Setting the lattice parameter c of Si (I4/mmm) by adjusting the share of Si replaced by C

Using LDA as run in VASP 6.6.1, calculations are performed for Si (I4/mmm) at several values of the share of Si replaced by C until its lattice parameter c lies within 0.0700 Å of 2.7485 Å. It should be kept in mind that the runs are restricted to the settings 0, 25, 50, 75 and 100 %.

The initial run is made at 50 % and gives 3.0533 Å. With the value above the target and only one run available, it is not clear in which direction to proceed, so the setting is tried at 100 % as well. This gives 2.4882 Å.

Drawing a straight line through the last two runs places the target near 77 %. The closest setting that can be used is 75 %, and there the result is 2.7493 Å. This is within the tolerance, and the search ends here after three runs.